## Mean nearest-neighbour distance of ZnCdTe2 (P3m1) as a function of biaxial strain in the (0001) plane

The question addressed is at which biaxial strain in the (0001) plane the mean nearest-neighbour distance of ZnCdTe2 (P3m1) comes to 2.7054 Å, within 0.0009 Å. It is answered with PBEsol calculations in VASP 6.6.1. The available settings are limited to -0.8, 0, +0.8 and +1.6 %.

A value of 2.6933 Å results from the initial run at 0 %. The value obtained so far is too low. Since stretching a crystal usually moves its atoms apart, +0.8 % was run next, and 2.6994 Å was obtained.

From a straight line through the two most recent results, the target is expected near +1.59 %. At +1.6 %, the closest available setting, 2.7057 Å is obtained. This is within the tolerance, and the search ends after three runs.